The task is to find the biaxial strain in the (0001) plane at which FeCoSi4 (R-3m) has a volume per atom of 13.409 Å³, within 0.040 Å³. The runs use MACE-MPA-0 in MACE 0.3.16. The setting must be one of -2.4, -1.2, 0, +1.2 and +2.4 %, as no other runs are possible.

The first run, at 0 %, gives 12.997 Å³. Next step: +2.4 %, chosen because the value is too low and stretching a crystal usually gives it more volume. This run gives 13.398 Å³. Since this lies within the tolerance of the target value, no further runs are needed.